## Search over share of Al replaced by Ga for a wanted lattice parameter a of Al3InO6 (R3)

Calculations with PBEsol in Quantum ESPRESSO were used to find the share of Al replaced by Ga at which Al3InO6 (R3) has a lattice parameter a of 5.0798 Å, within 0.0080 Å. The settings at which runs are possible are limited to 0, 33.3, 66.7 and 100 %.

At 100 %, the first run gave 5.1305 Å. Since the first run already used an extreme setting and its value came out too high, the search could only continue in one direction. The next run was made at 33.3 %, which gave 5.0319 Å. A straight line through the last two runs reaches the target at about 66 %. The nearest available setting, 66.7 %, was run next and gave 5.0743 Å. The target of 5.0798 Å is met within the tolerance, so no further runs were needed.